My question here is which of 14 films with (11-20) faces that contain selenium reaches an ionisation energy of 5.2 eV, with a tolerance of 0.1 eV. I answered it by calculating candidates one after another with PBE in the unnamed code.

From earlier calculations, the band gap of each candidate is already known. I list these values in the following table.

| candidate | crystal structure | film | band gap (eV) |
|---|---|---|---|
| Mg2Cd2TeSe3(11-20) | P3m1 | 8.8 Å | 1.891 |
| Cd2TeSe(11-20) | R3m | 9.1 Å | 1.309 |
| Pb4SeS3(11-20) | R-3m | 4.3 Å | 1.732 |
| CdHgSeS(11-20) | P3m1 | 4.3 Å | 1.799 |
| GaInSe3(11-20) | R3c | 10.2 Å | 0.581 |
| Mg4TeSe3(11-20) | R3m | 4.3 Å | 2.898 |
| Cd5Te4Se(11-20) | R3m | 9.2 Å | 1.335 |
| SnPbSeS(11-20) | R3m | 12.8 Å | 0.929 |
| ZnHg2SeS2(11-20) | P3m1 | 4.2 Å | 1.550 |
| Cd2Hg2SeS3(11-20) | P3m1 | 8.5 Å | 1.239 |
| MgCdSe2(11-20) | R3m | 4.3 Å | 2.436 |
| Hg5Te3Se2(11-20) | R3m | 4.6 Å | 1.191 |
| Cd5SeS4(11-20) | R3m | 4.2 Å | 2.050 |
| CdHg2Te2Se(11-20) | P3m1 | 4.6 Å | 1.453 |

Earlier results for films with (11-20) faces that contain selenium show that those with a larger band gap mostly have a higher ionisation energy. I use this to guide the choice of the next candidate.

I began with Cd5SeS4(11-20), for which the ionisation energy comes out as 6.0 eV. The result is above the target. Moving to a smaller band gap, I took Hg5Te3Se2(11-20), at 1.191 eV, which gives 5.2 eV. With 5.2 eV, Hg5Te3Se2(11-20) lies within the tolerance of the target, and the search ends after two runs.